The search covers 10 crystals that contain antimony, looking for a minimum direct gap of 1.005 eV within 0.100 eV. I calculated the minimum direct gap for one candidate at a time, with r2SCAN in VASP. The crystal structures themselves had been relaxed beforehand with a different method, PBE. For each candidate, the mean atomic mass is already known, as listed below.

<table>
<tr><th>candidate</th><th>structure</th><th>mean atomic mass (u)</th></tr>
<tr><td>Zr2CuSbO6</td><td>P4/mmm</td><td>46.4</td></tr>
<tr><td>AgSbS2</td><td>C2/c</td><td>73.4</td></tr>
<tr><td>Al4GaSbAs4</td><td>R3m</td><td>59.9</td></tr>
<tr><td>BaCaYSbO6</td><td>F-43m</td><td>48.4</td></tr>
<tr><td>Al3SbAs2</td><td>I-4m2</td><td>58.8</td></tr>
<tr><td>NaSbO3</td><td>R-3</td><td>38.5</td></tr>
<tr><td>Ga6SbAsP4</td><td>Cm</td><td>61.6</td></tr>
<tr><td>Al2Ga2InSb5</td><td>R3m</td><td>91.7</td></tr>
<tr><td>AlGa2SbAs2</td><td>Cm</td><td>73.0</td></tr>
<tr><td>YCd4SbO4</td><td>P4/mmm</td><td>72.4</td></tr>
</table>

A helpful pattern from earlier work on crystals that contain antimony is that those with a higher mean atomic mass mostly have a smaller minimum direct gap. We can use that to decide which candidate to try.

Starting with AlGa2SbAs2, the calculated minimum direct gap is 0.748 eV. The value is too low. Going to a lower mean atomic mass leads to YCd4SbO4 at 72.4 u, which gives 0.183 eV. The rule of thumb did not hold for YCd4SbO4, whose value moved away from the target. The mean atomic mass is only part of the picture, and the search goes on. Since the value falls short, the next candidate is Ga6SbAsP4, whose mean atomic mass of 61.6 u is lower. The result is 0.489 eV. A linear estimate from the last two runs gives a mean atomic mass of roughly 43.4 u. The nearest crystal still available is Zr2CuSbO6 (46.4 u), with a result of 0.961 eV. Zr2CuSbO6 meets the target with 0.961 eV, after four runs.